The search seeks, among 14 crystals of space group Imm2 that contain oxygen, one with a band gap of 5.16 eV to within 0.20 eV, calculating each candidate in turn with LAK in VASP 6.6.1. Structures had previously been relaxed with PBEsol. The table lists the known mean atomic mass of every candidate.

| candidate | mean atomic mass (u) |
|---|---|
| ZrHfTiSiO8 | 39.5 |
| NbVIr2O8 | 54.7 |
| NbRhIr2O8 | 59.0 |
| NaNO2 | 17.2 |
| Mg3Be2O5 | 17.1 |
| BaSrRu2O6 | 52.3 |
| MgZnAl2Ga2O8 | 29.4 |
| W2SiSnO8 | 53.5 |
| SrSc2HfO6 | 45.2 |
| Zn3Be2O5 | 29.4 |
| MgZn2O3 | 33.8 |
| VMoSn2O8 | 42.7 |
| TiNbIr2O8 | 54.4 |
| ZrHfTi2O8 | 41.1 |

For crystals of space group Imm2 that contain oxygen, earlier results indicate that the band gap mostly falls as the mean atomic mass rises: a higher mean atomic mass usually means a smaller band gap. This informs the selection. Starting with BaSrRu2O6, the result is 0.00 eV. Too low, so the search turns to a lower mean atomic mass, choosing NaNO2 (17.2 u), which gives 2.94 eV. Since the value is too low, Mg3Be2O5 follows, with its lower mean atomic mass of 17.1 u. The result is 5.11 eV. This crystal is therefore the one sought, and the search ends.